The aim here is to find at which biaxial strain in the (0001) plane the band gap of YAlO3 (R-3c) comes to 5.051 eV, within 0.020 eV. I answer this with PBE calculations in FLEUR. All calculations start from structures that I relaxed previously with PBEsol. Calculations can be carried out only at the following settings: 0, +0.75, +1.5 and +2.25 %.

The initial calculation at 0 % resulted in 5.118 eV.

Starting from an extreme setting gave a value that was too high. With every remaining setting on one side, +1.5 % was tried next, and the result was 4.922 eV.

The last two runs, joined by a straight line, point to about +0.51 %. At +0.75 %, the closest available setting, I obtained 5.042 eV.

The result agrees with the target within the tolerance, and the search was complete after three runs.